## Crystals of space group Cm: search for a set effective electron mass

The aim was to find which of 12 crystals of space group Cm had an effective electron mass of 2.976 mₑ, within 0.030 mₑ. The effective electron mass was calculated with r2SCAN in VASP 6.6.1, one candidate at a time.

Before the search, the minimum direct gap of each candidate was known from earlier calculations. The values were these.

```
candidate	minimum direct gap (eV)
YAl4Ga3N8	3.16
Ga5SbAs3P	0.77
AlIn3B2N6	1.02
YAlO3	2.84
LaLu5Al2O12	4.73
Y2TiSiO7	4.94
Al2GaIn2Sb5	0.75
In4Te5S	0.97
MgGe2SnN4	1.76
MgPb4Se2S3	1.36
Al2GaInP4	2.11
ScAl2Ga2InN6	2.57
```

Since earlier results for crystals of space group Cm had mostly paired a larger minimum direct gap with a larger effective electron mass, this relation was used to pick the next candidate.

1. The search started with MgGe2SnN4, for which the result was 0.609 mₑ.
2. The result fell short of the target, and Y2TiSiO7, whose minimum direct gap was 4.94 eV, was chosen for its larger minimum direct gap. It gave 2.969 mₑ.

This was the crystal that had been looked for, and the search ended.